The aim was to find the thickness of a film with (110) faces for which AlAs (zinc blende) has a minimum direct gap of 2.6 eV, to a tolerance of 0.1 eV. Calculations were carried out with r2SCAN in GPAW 26.7.0. Runs are available at 4, 8, 12.1 and 16.1 Å and at no other settings.

The search started at 16.1 Å, where the value obtained was 1.9 eV. The result at the limiting setting was too low, which left a single direction open for the search. The value obtained with 12.1 Å was 2.0 eV. The change was in the correct direction but insufficient, and we therefore proceeded to 4 Å, which yielded 2.6 eV. With this value inside the tolerance, the search was concluded.